For GaP (zinc blende), which pressure gives a mean nearest-neighbour distance of 2.338 Å, within 0.003 Å? I find out by running LDA calculations in GPAW 26.7.0. Keep in mind that the calculations cover just 0, 2, 4 and 8 GPa. Values in between were not computed.

My first run, at 0 GPa, gives 2.354 Å. The value so far is too high. Since pressure usually brings the atoms closer together, I know which side to search on, and I try 2 GPa next. It gives 2.337 Å.

Close enough: the search finishes here, after two runs in total. By interpolation between runs, the setting for exactly 2.338 Å is about 1.88 GPa.